Using PBEsol in VASP, we determine at which pressure the change in volume per atom of Ba2ZrTiO6 (P4/mmm) comes to -2.3 %, within 0.2 %. The data set covers the settings 2, 4, 6 and 8 GPa and no others.

At 2 GPa, the starting point, the result is -1.2 %. The search began at one boundary of the settings, where the value proved too high. Moving to the only side left, it tries 6 GPa and finds -3.3 %. A linear estimate from the last two results puts the target near 4.1 GPa. We run the closest available setting, 4 GPa, and obtain -2.2 %. This is within the tolerance, so the search ends here.

All runs discussed so far are collected in the following table, in the order they were made.

```json
[
  {"pressure (GPa)": 2, "change in volume (%)": -1.2},
  {"pressure (GPa)": 6, "change in volume (%)": -3.3},
  {"pressure (GPa)": 4, "change in volume (%)": -2.2}
]
```